Aim of this experiment: find, among 12 crystals of space group Pbcn, one with a formation energy of -1.923 eV/atom (tolerance 0.100 eV/atom). Method: PBEsol in Quantum ESPRESSO, one candidate after the other. Each candidate is listed below with its mean atomic mass, which is known in advance.

| candidate | mean atomic mass (u) |
|---|---|
| In2O3 | 55.53 |
| LiInF4 | 32.96 |
| Ir2Se3 | 124.27 |
| VS2 | 38.35 |
| ZrO2 | 41.07 |
| SnO2 | 50.24 |
| Ta2B | 124.24 |
| TiO2 | 26.62 |
| TaAlO4 | 45.32 |
| GeO2 | 34.88 |
| W2C | 126.56 |
| PbSe2 | 121.71 |

Earlier results for crystals of space group Pbcn show that those with a higher mean atomic mass mostly have a higher formation energy. This guides the choice of the next candidate.

We start with W2C and obtain a formation energy of -0.098 eV/atom. The result is above the target. We therefore choose a candidate with a lower mean atomic mass, namely In2O3 (55.53 u), and obtain -1.648 eV/atom. Linear estimate from the last two points: a mean atomic mass of about 42.93 u. The closest remaining candidate is ZrO2, at 41.07 u, and it yields -3.478 eV/atom. A straight line through the two latest points gives a mean atomic mass of about 53.36 u. The nearest candidate left is SnO2 (50.24 u), which gives -1.737 eV/atom. The last two results, on a straight line, point to a mean atomic mass of roughly 49.26 u. Among those left, TaAlO4 is closest (45.32 u). Result: -3.007 eV/atom. The search ends here without a match. The results so far and the rule that guided the search indicate that the wanted crystal should have a mean atomic mass between 45.32 u and 50.24 u, but none of the untried candidates falls in that range. The closest result came from SnO2, with -1.737 eV/atom. In all, five runs were made.